The aim was to find which of 13 crystals that contain tellurium had a band gap of 0.41 eV, within 0.08 eV. The band gap was calculated for one candidate at a time with PBEsol in Quantum ESPRESSO. Before the search, the formation energy of each candidate was already known from earlier calculations:

```
candidate         structure  formation energy (eV/atom)
Zn3CdTe3Se           P4/mmm                       −0.19
Sr3PbTe4              Pm-3m                       −1.38
CsK3Ti2Ag4Te8          Amm2                       −0.67
Na2Te          antifluorite                       −0.89
RbKTe          half-Heusler                       −0.98
Hg5Te4Se             I4/mmm                       −0.06
Sr4Te3Se              Pm-3m                       −1.79
Zn2HgTe2Se             P3m1                       −0.31
Cd4HgTe5               Imm2                       −0.32
Bi4TeSe3               R-3m                       −0.18
Mg2Hg4Te3Se3           P3m1                       −0.42
Cd4TeS3               P-4m2                       −0.54
MgCdHgTe3              P3m1                       −0.43
```

Among crystals that contain tellurium, a higher formation energy mostly went with a smaller band gap in earlier results, and the search made use of this.

The search began with RbKTe, whose band gap came out as 2.02 eV.

The result was above the target, and the next candidate was chosen with a higher formation energy. This was Bi4TeSe3 (−0.18 eV/atom), which gave 0.00 eV.

A straight line through the last two results put the target at a formation energy of about −0.34 eV/atom. Of the crystals left, Cd4HgTe5 came nearest (−0.32 eV/atom), and it gave 0.29 eV.

The straight line through the two latest results met the target at a formation energy of about −0.38 eV/atom, and Mg2Hg4Te3Se3, at −0.42 eV/atom, was the nearest candidate left. It gave 0.00 eV.

The result for Mg2Hg4Te3Se3 moved away from the target, against the rule of thumb, so the formation energy was not all that mattered. The search continued. Being too low, this pointed to a crystal with a lower formation energy. The choice was CsK3Ti2Ag4Te8, with −0.67 eV/atom, and it gave 0.82 eV.

From the last two results, a straight line pointed to a formation energy of about −0.55 eV/atom. The remaining crystal closest to this was Cd4TeS3, with −0.54 eV/atom. Its result was 0.46 eV.

This crystal met the target of 0.41 eV and was therefore the one sought.